To find the strain along [0001] under uniaxial stress that gives Hf3TiW8 (R3m) a transverse strain of 0.27 % within 0.05 %, I ran a series of PBEsol calculations with SIESTA. Only a fixed set of settings could be run, namely -1.6, -0.8, +0.8 and +1.6 %.

At −1.6 %, the first calculation yielded 0.49 %. The last result was too high, and because a crystal that is stretched in one direction usually shrinks across it, the following run used +0.8 %. It returned −0.24 %. According to a linear estimate, the target lies at about −0.88 %. The run at −0.8 %, as close to this as the settings allow, gave 0.24 %. This falls within the tolerance, and the search was complete.